Using rigid-ion Morse in LAMMPS, we determined the pressure required for the volume per atom of SrZrO3 (cubic perovskite) to equal 13.95 Å³ within 0.02 Å³. Runs are available at 0, 1.5, 3 and 6 GPa and at no other settings.

The first calculation, at 0 GPa, gave 14.38 Å³. The next setting, 1.5 GPa, was selected on physical grounds: the value so far was too high, and pressure lowers the volume per atom. This run gave 14.27 Å³. A straight line through the last two points reaches the target at about 5.9 GPa. The nearest available setting is 6 GPa, which gave 13.95 Å³. With this value inside the tolerance, the search was concluded.

A complete record of these runs, given in the order in which they were performed, appears in the table below.

| pressure (GPa) | volume per atom (Å³) |
|---|---|
| 0 | 14.38 |
| 1.5 | 14.27 |
| 6 | 13.95 |